# Searching crystals of space group Cmmm that contain silver for a target bulk modulus

Which of 10 crystals of space group Cmmm that contain silver has a bulk modulus of 118.48 GPa, within 4.00 GPa? The bulk modulus is calculated with MACE-MPA-0 in MACE for one candidate at a time.

From earlier calculations, the formation energies of the candidates are as follows.

```
candidate,formation energy (eV/atom)
LiTa2AgS6,-0.62
Na6AgAuO4,-1.16
AgMo,0.50
CoCu2Ag,0.26
Ni3Ag,0.25
Al8Ni6CuAg,-0.51
AgRu3,0.53
In3Ni2Ag,-0.10
Zn4Ni3Ag,-0.18
TaAg,0.36
```

Among crystals of space group Cmmm that contain silver, a higher formation energy has mostly gone together with a higher bulk modulus in earlier results, and the choice of candidates follows this trend. The search starts with AgRu3, which gives 235.77 GPa. This is too high, so a crystal with a lower formation energy comes next: LiTa2AgS6, with a formation energy of -0.62 eV/atom. It gives 78.79 GPa. A linear estimate from the last two results places the target near a formation energy of -0.33 eV/atom. The closest remaining candidate is Zn4Ni3Ag, at -0.18 eV/atom, which yields 119.85 GPa. The value matches 118.48 GPa within the tolerance, so this is the crystal sought.